Calculations with PET-OMAD-S in UPET 0.3.1 were performed for one candidate at a time, in order to identify among 12 crystals that contain indium one whose longitudinal speed of sound is 3.982 km/s, within 0.200 km/s. The mean atomic mass of each candidate is already known and is listed below.

| candidate | mean atomic mass (u) |
|---|---|
| ZrInNi2 (Heusler) | 81 |
| ZnIn2Se4 (I-4) | 87 |
| InAlN2 (Pmn2_1) | 42 |
| ScInN2 (I4_1/amd) | 47 |
| Cs2NaInF6 (Fm-3m) | 52 |
| GaIn3As2P2 (P-4m2) | 78 |
| InPt5P (P4/mmm) | 160 |
| VInFe2 (Heusler) | 69 |
| Ga3InAsN3 (P3m1) | 55 |
| In6Sb3As2P (P31m) | 103 |
| GaIn5As6 (P31m) | 91 |
| InAg6Pb (P4/mmm) | 121 |

In the search, use was made of the tendency, seen in earlier results for crystals that contain indium, of a higher mean atomic mass to go mostly with a lower longitudinal speed of sound.

The search was begun with VInFe2, for which 5.921 km/s was obtained. As the value exceeded the target, In6Sb3As2P, whose mean atomic mass is higher at 103 u, was calculated next and gave 3.650 km/s. A straight line through the last two results indicates a mean atomic mass near 98 u. Among those left, GaIn5As6 (91 u) is nearest and gave 3.987 km/s. The result matches the target of 3.982 km/s, and the search among the crystals was ended.